The question was which of 12 films with (110) faces had a density of states near the Fermi level of 0.901 states/eV per atom, within 0.030 states/eV per atom. The density of states near the Fermi level was calculated with PBE in Quantum ESPRESSO, one candidate at a time. The mean nearest-neighbour distance of each candidate was known from earlier calculations and is listed in the following table.

| candidate | crystal structure | film | mean nearest-neighbour distance (Å) |
|---|---|---|---|
| Mo6C5(110) | C2/m | 13.3 Å | 2.047 |
| MoB4(110) | Immm | 10.2 Å | 1.832 |
| ScN(110) | rock salt | 8.0 Å | 2.161 |
| AlNi(110) | CsCl type | 8.2 Å | 2.457 |
| MnAlAu2(110) | Heusler | 6.8 Å | 2.756 |
| PdSe2(110) | Pa-3 | 4.4 Å | 2.399 |
| CoNiSiGe(110) | Pmm2 | 4.5 Å | 2.323 |
| Ti2CrN3(110) | I4/mmm | 6.3 Å | 2.031 |
| Hf5CN4(110) | I4/m | 10.2 Å | 2.180 |
| Sn(110) | I4_1/amd | 8.4 Å | 3.015 |
| Ni2CuIr(110) | Pmmm | 8.5 Å | 2.544 |
| ZrHfCN(110) | P4/mmm | 4.6 Å | 2.230 |

The selection was guided by earlier results for films with (110) faces, in which the density of states near the Fermi level was mostly higher where the mean nearest-neighbour distance was larger. The first crystal calculated was Ni2CuIr(110). Its density of states near the Fermi level came out at 1.459 states/eV per atom. The result exceeded the target, and a candidate with a smaller mean nearest-neighbour distance was chosen, Ti2CrN3(110) at 2.031 Å. This gave 0.286 states/eV per atom. A straight line through the two most recent results met the target at a mean nearest-neighbour distance of about 2.300 Å. Since CoNiSiGe(110) came nearest with 2.323 Å, it was taken next and gave 0.890 states/eV per atom. This crystal was therefore the one sought, and the search ended after three runs.